Among 12 crystals of space group P4mm, the workflow searches for one with a density of states near the Fermi level of 0.18 states/eV per atom within 0.03 states/eV per atom. The density of states near the Fermi level is obtained from PBEsol calculations in CP2K, one candidate at a time.

Each candidate's mean atomic mass is already known. The table below lists these values.

```json
[
  {"candidate": "Al5Ni3CuRh", "mean atomic mass (u)": 47.74},
  {"candidate": "PdPtIrSi3", "mean atomic mass (u)": 96.33},
  {"candidate": "AlCoNiRe", "mean atomic mass (u)": 82.70},
  {"candidate": "CdCoIrSi", "mean atomic mass (u)": 97.91},
  {"candidate": "TiTaMo2", "mean atomic mass (u)": 105.18},
  {"candidate": "HfRu2MoN2", "mean atomic mass (u)": 84.10},
  {"candidate": "CdFeNiPb", "mean atomic mass (u)": 108.54},
  {"candidate": "Al3CoNiCu", "mean atomic mass (u)": 43.69},
  {"candidate": "TiRu2MoN2", "mean atomic mass (u)": 62.33},
  {"candidate": "ZrRu2MoN2", "mean atomic mass (u)": 69.55},
  {"candidate": "ReMoO6", "mean atomic mass (u)": 47.27},
  {"candidate": "CaSnS3", "mean atomic mass (u)": 50.99}
]
```

Earlier results for crystals of space group P4mm show that those with a higher mean atomic mass mostly have a higher density of states near the Fermi level. The next candidate is chosen with this in mind.

The first calculation is for TiTaMo2. Its density of states near the Fermi level comes out as 1.01 states/eV per atom.

Since the value is too high, a candidate with a lower mean atomic mass is chosen next. This is ReMoO6, whose mean atomic mass is 47.27 u, and its result is 0.16 states/eV per atom.

That meets the target of 0.18 states/eV per atom within the tolerance, and the search stops after two runs.